Among 10 crystals of two elements, I looked for one with a maximum zone-centre phonon frequency without LO shift of 224.34 cm⁻¹ to within 7.00 cm⁻¹. The calculations were done with vdW-DF-C09 in SIESTA, one candidate at a time. Below, each candidate is listed with its mean atomic mass, which was known beforehand.

| candidate | structure | mean atomic mass (u) |
|---|---|---|
| Si3Pb | P3m1 | 73 |
| Li2Te | antifluorite | 47 |
| PtRu | P4/mmm | 148 |
| AlAs | zinc blende | 51 |
| PtSi2 | fluorite | 84 |
| InN | rock salt | 64 |
| NbN | rock salt | 53 |
| Cu2Rh | CdI2 type | 77 |
| InSe | I4/mcm | 97 |
| PdSi2 | fluorite | 54 |

Earlier results for crystals of two elements show that those with a higher mean atomic mass mostly have a lower maximum zone-centre phonon frequency without LO shift, so I used that to guide the choice.

I started with AlAs, which gave 360.15 cm⁻¹. That is too high, so the next candidate has a higher mean atomic mass: InSe, with 97 u. It gave 227.44 cm⁻¹. Since that is close enough to 224.34 cm⁻¹, this crystal is the one the search was meant to find, and the search ends after two runs.